Biaxial strain in the (100) plane as a means of setting the effective hole mass of TeSeO4 (Ima2)

Calculations with PBEsol in VASP 6.6.1 are used to locate the biaxial strain in the (100) plane at which the effective hole mass of TeSeO4 (Ima2) reaches 1.217 mₑ to within 0.010 mₑ. Runs are limited to -4.5, -3, -1.5 and 0 %, and no intermediate settings are available.

The initial calculation at 0 % yields 1.291 mₑ. A value that is too high at the outermost setting leaves only one direction for the search. The next run therefore used -3 %, and the value obtained was 1.187 mₑ. The last two results define a straight line that meets the target at about -2.1 %. At -1.5 %, the nearest setting available, the value is 1.235 mₑ. No setting meets the tolerance. The target of 1.217 mₑ lies between the results for the neighbouring settings -3 % and -1.5 %, but neither is close enough. The closer of the two is -1.5 %, with 1.235 mₑ, and a straight line between the two results reaches the target at about -2.1 %.